What biaxial strain in the (001) plane brings the in-plane stress of MnCoNiW (Fmmm) to 8.41 GPa? We accept anything within 0.90 GPa and find it with r2SCAN calculations in the unnamed plane-wave code. The settings we can run are -1.5, -0.75, +0.75 and +1.5 %, and those are the only ones available to us.

A first run at -0.75 % gives -4.73 GPa. The result is too low. It helps to recall that more stretching needs more tensile stress. Following that, we try +1.5 %, which gives 8.71 GPa. That is within the tolerance, and the search stops after two runs. For the record, an interpolation between runs puts exactly 8.41 GPa at roughly +1.450 %.